## Searching crystals of space group P3m1 for a wanted minimum direct gap

The task is to find a crystal among 14 crystals of space group P3m1 whose minimum direct gap is 1.93 eV. A deviation of 0.10 eV is allowed. We calculate one candidate after another with LDA in VASP. The crystal structures were relaxed beforehand with r2SCAN. Each candidate comes with a known mean atomic mass. Here are the values.

| candidate | mean atomic mass (u) |
|---|---|
| GaAlN2 | 31.2 |
| ScAl5N6 | 22.0 |
| Pb2SeS | 131.4 |
| ScIn5N6 | 58.6 |
| InAlN2 | 42.5 |
| HgGeS | 101.8 |
| La2Y2Sc2O9 | 46.0 |
| Mg2Zn2SeS3 | 44.3 |
| Sr3SiS | 64.6 |
| SiGeSn4O8 | 50.3 |
| ScGa5N6 | 39.8 |
| Al3Ga2InAs6 | 65.4 |
| Zn4SiGeO8 | 35.0 |
| Al2GaAs3 | 58.1 |

Earlier data on crystals of space group P3m1 help here. In these, the minimum direct gap is mostly smaller where the mean atomic mass is higher. This tells us which candidate to try.

The first calculation is for ScIn5N6. It gives 0.30 eV.

The result is below the target. The next candidate should have a lower mean atomic mass. We take ScAl5N6, whose mean atomic mass is 22.0 u. It gives 2.91 eV.

Draw a straight line through the last two points. It meets the target at a mean atomic mass of about 35.7 u. We take Zn4SiGeO8, with 35.0 u, which gives 1.89 eV.

This crystal meets the tolerance. The search ends after three runs.